Calculations with PBE in VASP 6.6.1 were used to locate the pressure at which the refractive index of LiI (rock salt) came to 2.052, within 0.006. Only the settings 0, 1, 2, 3 and 4 GPa were available for the calculations.

At 3 GPa, the initial run resulted in 2.114. The value so far was too high, so a second calculation was performed at 1 GPa to determine the direction. This gave 2.063. The last step went in the right direction but not far enough, so the next run was made further on, at 0 GPa. It gave 2.032. Between 0 GPa and 1 GPa, two adjacent settings, the result crossed the target of 2.052 without either value falling within the tolerance. The nearest result, 2.063, was obtained with 1 GPa. By linear interpolation, the target corresponded to about 0.6 GPa.